At which biaxial strain in the (010) plane does Ag2PdO2 (Immm) have a maximum zone-centre phonon frequency without LO shift of 475.73 cm⁻¹, within 1.00 cm⁻¹? We answer this question with PBEsol calculations in VASP. For this question, the available settings are -2, -1, 0, +1 and +2 %, and we cannot compute any values in between.

The search starts at -1 %, where the result is 482.54 cm⁻¹. Because the result is too high and one run gives no direction, we add a run at 0 %, which yields 475.71 cm⁻¹. This meets the target of 475.73 cm⁻¹ within the tolerance, and the search finishes after two runs.